# Finding the pressure that gives Zr8Mo4CN3 (P-3m1) the lattice parameter c we want

For Zr8Mo4CN3 (P-3m1), we look for the pressure that brings the lattice parameter c to 29.1635 Å, within 0.0600 Å. Each run uses PBEsol in the unnamed plane-wave code. Here the calculations cover 0, 4, 8 and 16 GPa and no other settings.

Our first try is at 0 GPa, and it comes out at 29.2836 Å.

Right now we are too high. Here the physics helps: pressure usually shortens the lattice parameters. That points us to 8 GPa, which gives 28.5634 Å.

With the target trapped between 0 GPa and 8 GPa, we run 4 GPa next, which gives 28.9872 Å.

The results for the neighbouring settings 0 GPa and 4 GPa straddle 29.1635 Å, but neither comes within the tolerance. 0 GPa is the closer of the two and gives 29.2836 Å. Joining the two results with a straight line, we reach 29.1635 Å at about 1.6 GPa.

This table collects the runs described above, in the order we did them.

```
pressure (GPa),c (Å)
0,29.2836
8,28.5634
4,28.9872
```